### Crystals that contain cobalt screened for Debye temperature

The task is to find, among 14 crystals that contain cobalt, one with a Debye temperature of 383.38 K, within 10.00 K. Candidates are calculated one by one with PET-OMat-S in UPET 0.3.1.

For each candidate, the mean nearest-neighbour distance is known from earlier calculations. The table shows these values.

<table>
<tr><th>candidate</th><th>structure</th><th>mean nearest-neighbour distance (Å)</th></tr>
<tr><td>MnFeCo2Ni2</td><td>P4mm</td><td>2.4830</td></tr>
<tr><td>MnAl5Co2PtIr</td><td>Pm</td><td>2.5103</td></tr>
<tr><td>MnCoC2O6</td><td>R-3</td><td>1.4748</td></tr>
<tr><td>CoNiMoSi3</td><td>R3m</td><td>2.3415</td></tr>
<tr><td>Co2Ni8PdPt</td><td>Pm</td><td>2.4535</td></tr>
<tr><td>CoPdGe</td><td>P4/nmm</td><td>2.3968</td></tr>
<tr><td>MnFe4Co2Ni3</td><td>P4mm</td><td>2.4849</td></tr>
<tr><td>Hf2CoPd</td><td>Heusler</td><td>2.8091</td></tr>
<tr><td>Co6WMo</td><td>P4/mmm</td><td>2.5333</td></tr>
<tr><td>Co2Ni3Pd2Pt</td><td>Pmm2</td><td>2.5660</td></tr>
<tr><td>Al2CoCu</td><td>I4/mmm</td><td>2.4903</td></tr>
<tr><td>FeCo2Ni</td><td>C2/m</td><td>2.4841</td></tr>
<tr><td>TiAlCoW</td><td>Pmmm</td><td>2.6138</td></tr>
<tr><td>CoNi2PdB4</td><td>Pm</td><td>1.9645</td></tr>
</table>

Earlier results for crystals that contain cobalt show that a larger mean nearest-neighbour distance mostly goes with a lower Debye temperature. This guides the choice among these candidates. The first candidate is MnFeCo2Ni2. Its Debye temperature comes out at 418.69 K. The result is above the target, so we pick a crystal with a larger mean nearest-neighbour distance. This is Co2Ni3Pd2Pt, with 2.5660 Å. It yields 385.64 K. This is within the tolerance. The search is complete.